Can one of 9 crystals that contain tin reach a band gap of 0.86 eV? A match within 0.10 eV counts. We test candidates one after another with HSE06, run in VASP 6.6.1. A separate method, PBE, was used earlier to relax the crystal structures. We already know the mean atomic mass of all candidates. Here it is.

| candidate | mean atomic mass (u) |
|---|---|
| Ge2Sn4Te5Se (P3m1) | 111.42 |
| TiSnO4 (Cmmm) | 38.43 |
| Si3Ge2Sn (Imm2) | 58.04 |
| Ba2SnPbO6 (Fm-3m) | 69.66 |
| SnBi2Te4 (I-4m2) | 149.58 |
| TiSiSn2O8 (Pm) | 36.78 |
| Ti2SnPbO6 (P4/mmm) | 51.76 |
| Ge3SnO8 (Immm) | 38.72 |
| Ge6Sn3Te3Se4S2 (Cm) | 86.37 |

Earlier results give a useful hint, at least for crystals that contain tin. The mean atomic masses and band gaps mostly move in opposite directions. So a candidate with a higher mean atomic mass likely has a smaller band gap. The first candidate is Ba2SnPbO6. Its band gap comes out at 0.31 eV. That is too low. So the next crystal should have a lower mean atomic mass. We pick Ti2SnPbO6, with 51.76 u. It gives 2.31 eV. Fitting a straight line to the last two results gives a mean atomic mass of about 64.74 u. So Si3Ge2Sn is next, at 58.04 u. Its result is 0.84 eV. So the search has found its crystal. It took three runs.